Sought: the pressure at which GaAs (zinc blende) has a volume per atom of 21.245 Å³, within 0.090 Å³. Calculated with Tersoff in LAMMPS. No settings other than 0, 2, 4 and 6 GPa are available for runs.

First run at 0 GPa: 22.578 Å³.

The value so far is too high. Since pressure lowers the volume per atom, the next run uses 4 GPa, which gives 21.503 Å³.

Not far enough yet. A run further on, at 6 GPa, yields 21.055 Å³.

No setting meets the tolerance. The target of 21.245 Å³ lies between the results for the neighbouring settings 4 GPa and 6 GPa, but neither is close enough. The closer is 6 GPa, with 21.055 Å³. A straight line between the two reaches the target at about 5.2 GPa.

For reference, the complete sequence of runs is tabulated below.

\begin{tabular}{lr}
\hline
pressure (GPa) & volume per atom (Å³) \\
\hline
0 & 22.578 \\
4 & 21.503 \\
6 & 21.055 \\
\hline
\end{tabular}